**Density of La2Hg3Pt3 (Amm2) as a function of biaxial strain in the (001) plane**

Calculations in UPET with PET-OMAD-S are used here. They should find the biaxial strain in the (001) plane at which La2Hg3Pt3 (Amm2) reaches a density of 13.929 g/cm³, within 0.020 g/cm³. For this search, the available settings are -2.4, -1.6, -0.8 and 0 %. Values in between cannot be calculated.

We start at −2.4 %. The result is 13.969 g/cm³. Here the result is too high. It is known that stretching a crystal usually lowers its density. Following this, we try −0.8 %. It yields 13.834 g/cm³.

Next comes a linear estimate. The last two runs point to about −1.93 %. At −1.6 %, the closest setting, the result is 13.893 g/cm³. Between −2.4 % and −1.6 % lies the target, 13.929 g/cm³. These two settings are neighbours. Yet neither result is within the tolerance. The nearer one is −1.6 %, giving 13.893 g/cm³. Drawing a straight line between them, the target is reached at about −1.98 %.